To establish the shear strain between [100] and [010] at which the mean nearest-neighbour distance of YSc2InN4 (P2/m) equaled 2.270 Å to within 0.001 Å, a series of PBEsol calculations was run in VASP. Only the settings 0, +1.5, +3 and +4.5 % were available for the calculations.

A first calculation was performed at +4.5 % and yielded 2.255 Å. An extreme setting was used first, and its result was too low. This left settings on one side only. Of these, +1.5 % was calculated next, with a result of 2.270 Å. This met the target of 2.270 Å within the tolerance, completing the search after two runs.